We want the share of Ti replaced by Zr at which TiNiGe (half-Heusler) has a density of 6.95 g/cm³, give or take 0.03 g/cm³. The runs below use r2SCAN+rVV10 in the unnamed plane-wave code. You can't pick an arbitrary value here. Runs are possible only at 0, 25, 50, 75 and 100 %.

Starting at 50 %, the run gives 7.09 g/cm³. Too high, but a single run doesn't show the trend. A second run at 0 % gives 6.76 g/cm³. Fitting a straight line to the last two runs suggests 29 %. The closest setting on offer is 25 %, and the result is 6.93 g/cm³. The result is within the tolerance around the target, which ends the search after three runs.

Below is a summary of every calculation mentioned above, listed in the order it was done.

```
share replaced (%)  density (g/cm³)
50                             7.09
0                              6.76
25                             6.93
```